Finding the share of Sn replaced by Sb that gives SnO (P4/nmm) the wanted density of states near the Fermi level

We want to know at what share of Sn replaced by Sb the density of states near the Fermi level of SnO (P4/nmm) comes to 0.113 states/eV per atom, give or take 0.008 states/eV per atom. To find out, we run PBE+D3(BJ) in VASP. The available settings are 0, 6.25, 12.5 and 25 %. Nothing in between can be computed.

Our starting point is 6.25 %, with a result of 0.063 states/eV per atom. The value is below the target, but from a single run we cannot tell the direction. A second run at 0 % gives 0.046 states/eV per atom. From the last two runs, a linear estimate puts the target at roughly 24.6 %. We run at 25 %, as close as we can get, and obtain 0.204 states/eV per atom. A straight line through the last two runs reaches the target at about 10.6 %. The nearest setting available is 12.5 %, which gives 0.111 states/eV per atom. This value is close enough to the target, and we stop after four runs.